For Y4SiO8 (C2/m), the question is which pressure gives a band gap of 5.23 eV within 0.01 eV. It is answered with HSE06@PBE calculations, run in GPAW 26.7.0. Before these calculations, the structures were relaxed with r2SCAN. Calculations can be run only at the settings 0, 1.5, 3 and 6 GPa, so the answer has to be taken from among these values.

A first run is made at 0 GPa. It gives 5.15 eV.

A result below the target from the first run, made at an extreme setting, leaves only one side of the range to explore. The search therefore moves to 3 GPa, where the value is 5.23 eV.

Since this falls within the tolerance, the search is complete after two runs.